To find which of 14 crystals that contain aluminium reaches a band gap of 5.4 eV to within 0.2 eV, candidates were calculated in turn using GLLB-SC as implemented in GPAW. Before the calculations, the structures were relaxed with PBEsol. Each candidate's mean atomic mass, which is known in advance, appears in the following table.

```
candidate,structure,mean atomic mass (u)
AlGaAu6F12,R-3m,75.33
Al2SbP,R3m,51.67
AlIn3As4,P-4m2,83.89
Ga3AlAs4,P-4m2,66.98
Al2HgTe4,I-4,109.28
AlBiO3,R3m,56.79
NaAlO2,R-3m,20.49
AlIn3As2P2,Cm,72.90
InAlN2,Pmn2_1,42.45
AlInP2,F-43m,50.94
Al3AsP2,Imm2,36.30
Al7InN8,Pm,25.98
Al4Ga4AsP7,P3m1,42.41
Al2SbAs,P-4m2,62.66
```

Earlier results for crystals that contain aluminium show that those with a higher mean atomic mass mostly have a smaller band gap, and this trend guided the choice.

For AlGaAu6F12, the first crystal calculated, the band gap is 0.8 eV. The value being too low, the search turns to Al7InN8, which has a lower mean atomic mass (25.98 u). Its calculated value is 4.6 eV. As the value is below the target, NaAlO2 is chosen next for its lower mean atomic mass of 20.49 u, and it gives 8.7 eV. The search ended without a match. Taken together, the results and the rule that guided the search place the sought crystal at a mean atomic mass between 20.49 u and 25.98 u, yet none of the remaining candidates falls within that interval. The closest value obtained was that of Al7InN8, at 4.6 eV.